# Searching crystals that contain zinc for a target minimum direct gap

We search 10 crystals that contain zinc for one with a minimum direct gap of 1.70 eV, within 0.10 eV, and calculate each candidate in turn with RPBE in VASP. The crystal structures used here are relaxed beforehand with PBEsol. For each candidate we already know the mean atomic mass, as listed below.

| candidate | mean atomic mass (u) |
|---|---|
| Zn2SeS (R3m) | 60 |
| ZnSiO3 (R-3) | 28 |
| Zn2HgSe3 (Imm2) | 95 |
| CaZnCdO3 (P3m1) | 44 |
| ZnS (P6_3mc) | 49 |
| ZnSiAs2 (I-42d) | 61 |
| Mg5Zn3O8 (R3m) | 28 |
| Mg3ZnO4 (C2/m) | 25 |
| ZnCdF4 (Cmmm) | 42 |
| ZnCdSn2O6 (R3) | 51 |

For crystals that contain zinc, earlier results link a higher mean atomic mass to a smaller minimum direct gap in most cases, and we pick candidates accordingly.

We begin with Mg3ZnO4 and obtain a minimum direct gap of 3.78 eV.

This is too high, so we move to a crystal with a higher mean atomic mass: Zn2SeS, with 60 u. It gives 1.71 eV.

This crystal matches the target of 1.70 eV, and the search ends.